The biaxial strain in the (001) plane is to be found at which BaTiO3 (cubic perovskite) has a minimum direct gap of 3.08 eV, within 0.01 eV. Calculations are done with G0W0@PBE in VASP 6.6.1. Structures were relaxed beforehand with PBE, not with the method used here. Only the settings -1.2, 0, +1.2 and +2.4 % can be used for runs.

The search begins at 0 %, which gives 3.16 eV.

The result exceeds the target. To learn the direction, a second run is made at -1.2 %. It gives 3.17 eV.

Wrong direction. The next run is made at +1.2 %, on the opposite side, and gives 3.08 eV.

With this, the target of 3.08 eV is matched within the tolerance. The search ends here.

A summary of every run is given below, in the order of execution.

```json
[
  {"strain (%)": 0, "minimum direct gap (eV)": 3.16},
  {"strain (%)": -1.2, "minimum direct gap (eV)": 3.17},
  {"strain (%)": 1.2, "minimum direct gap (eV)": 3.08}
]
```